Finding the biaxial strain in the (001) plane that gives K2TaNbO6 (P4/mmm) the minimum direct gap I want

The question is at which biaxial strain in the (001) plane the minimum direct gap of K2TaNbO6 (P4/mmm) reaches 1.964 eV, within 0.005 eV, and PBE calculations in FLEUR are used to find it. The crystal structures were relaxed beforehand with PBEsol. The calculations can only be done at -1, 0, +1 and +2 %, not at values in between.

At 0 %, the first result is 2.034 eV.

The value is above the target. With only one run there is no way to know which direction helps, so a second calculation at +2 % follows and yields 1.965 eV.

This is close enough to the target of 1.964 eV, and the search ends after two runs.